This section asks which share of Se replaced by S gives GeSe (single layer) a lattice parameter a of 3.91 Å, within 0.01 Å. Each run is a PBEsol calculation in VASP 6.6.1. The calculations are limited to a fixed set of settings, namely 0, 25, 50, 75 and 100 %.

At 0 %, the starting point, the result is 3.94 Å. With the first run already at an end of the range and its value too high, there was just one direction left to go. Moving that way to 50 % gave 3.86 Å. A straight line through the last two runs reaches the target at about 19 %. The nearest available setting is 25 %, which gives 3.90 Å. Since this lies within the tolerance, no further runs are needed.